## A target formation energy among crystals that contain lutetium

There are 13 crystals that contain lutetium to choose from. We want one whose formation energy is −3.352 eV/atom, within 0.100 eV/atom, and we calculate one candidate at a time with PBEsol in ABINIT. For every candidate, the volume per atom is already known from earlier calculations. Here they are.

```
candidate	volume per atom (Å³)
LuInO3 (R-3)	13.1
LuVO4 (I4_1/amd)	12.6
LuCuIN (P3m1)	19.4
LuScInN3 (I4mm)	12.3
LuAlO3 (P3m1)	11.6
LuAlO3 (I4/mcm)	9.8
LuAl2GaO6 (R3)	9.9
Lu2GaInO6 (R3)	12.3
LuMg (CsCl type)	24.9
LuBiO4 (C2/c)	12.6
LuPd2Sn (Heusler)	18.1
LiLuF4 (I4_1/a)	11.4
LuScO3 (P3m1)	11.7
```

Among crystals that contain lutetium, a larger volume per atom has mostly gone with a higher formation energy in earlier results. This helps us decide which candidate to try. First in line is LuBiO4. The calculated formation energy is −2.029 eV/atom. Too high. To bring the value down, we move to a smaller volume per atom. The next candidate is LuAl2GaO6 with 9.9 Å³, and it gives −2.883 eV/atom. That is too high, so next we pick a crystal with a smaller volume per atom: LuAlO3 (I4/mcm), at 9.8 Å³. It gives −3.309 eV/atom. The result lies within the tolerance, so we have found the crystal we wanted after three runs.